Which of 9 crystals of space group P-6m2 that contain tin has a maximum atomic spin moment of 2.0 μB, within 0.1 μB? The maximum atomic spin moment is calculated with PBE in the unnamed code, one candidate at a time.

Earlier calculations give the following values of mean nearest-neighbour distance for the candidates.

```
candidate  mean nearest-neighbour distance (Å)
Fe7Sn4                                   2.527
Co7Sn4                                   2.496
Cr3Fe3Sn2                                2.470
Co4GeSn                                  2.423
Fe2SiSn                                  2.436
V3Fe3Sn2                                 2.553
Fe3Mo3Sn2                                2.618
Mn6SnBi                                  2.527
Mn3Fe3Sn2                                2.534
```

As a guide, earlier data on crystals of space group P-6m2 that contain tin show that the maximum atomic spin moment is mostly larger for those whose mean nearest-neighbour distance is larger.

First, Fe2SiSn is calculated. Its maximum atomic spin moment is 1.3 μB. Too low. Moving to a larger mean nearest-neighbour distance, the next candidate is Mn6SnBi (2.527 Å), with a result of 1.8 μB. Drawing a straight line through the two latest results gives a mean nearest-neighbour distance of roughly 2.563 Å. Among the candidates left, V3Fe3Sn2 (2.553 Å) is closest and gives 2.0 μB. This crystal therefore meets the criterion, and the search stops after three runs.